Given 9 crystals that contain yttrium, we look for one whose elastic constant C11 equals 201.5 GPa within 8.0 GPa, calculating candidates one by one with PBE in VASP.

Earlier calculations give the following values of mean nearest-neighbour distance for the candidates.

```
candidate  structure  mean nearest-neighbour distance (Å)
LaYAlGaO6         R3                               2.0114
YSc2AlN4      P4/mmm                               2.1035
Y2ZnPt        P4/mmm                               3.0440
YSc2GaN4      P4/mmm                               2.1438
Y4PSe3         Pm-3m                               2.8692
YGaP2          P-4m2                               2.5086
Y2InN3         P-3m1                               2.4100
YSc2InN4      P4/mmm                               2.2942
Y2PN          P4/mmm                               2.6631
```

Earlier results for crystals that contain yttrium show that those with a larger mean nearest-neighbour distance mostly have a lower elastic constant C11. This guides the choice of the next candidate.

1. We begin with YSc2AlN4 and obtain 354.1 GPa.
2. This result is too high. A crystal with a larger mean nearest-neighbour distance is tried next. That is Y2PN, with a mean nearest-neighbour distance of 2.6631 Å. It gives 206.6 GPa.

The condition is satisfied, and the search is complete after two runs.